### Finding the strain along [100] under uniaxial stress that gives Ta2Nb3C5 (Immm) a wanted mean nearest-neighbour distance

At which strain along [100] under uniaxial stress does the mean nearest-neighbour distance of Ta2Nb3C5 (Immm) reach 2.2221 Å, within 0.0004 Å? We answer this with PBEsol calculations in VASP 6.6.1. The choice is limited to -1.5, -0.75, 0, +0.75 and +1.5 %, the only settings at which runs can be made.

The search begins at −1.5 %, which gives 2.2094 Å.

So far the result is too low. We know that stretching a crystal usually moves its atoms apart, so we move to −0.75 % and get 2.2141 Å.

A linear estimate from the last two runs points to about +0.53 %, so we run at +0.75 %, the closest setting, and get 2.2210 Å.

Closer, but not there yet, so the next run goes on to +1.5 %: 2.2219 Å.

This meets the target within the tolerance, and the search ends.